The aim was to find the strain along [1-100] under uniaxial stress at which the uniaxial stress of SiC (P3m1) reached -10.4 GPa, within 1.0 GPa. This was answered with HSE06 calculations in VASP 6.6.1. The set of settings was fixed in advance at -2, -1, +1 and +2 %, so runs could be made at these values only.

At +1 %, the first run gave 4.9 GPa.

The next setting, -2 %, was chosen on the side indicated by the fact that more stretching needs more tensile stress, as the value so far was too high. It gave -10.2 GPa.

This met the target of -10.4 GPa: at -2 %, the value was -10.2 GPa, after two runs.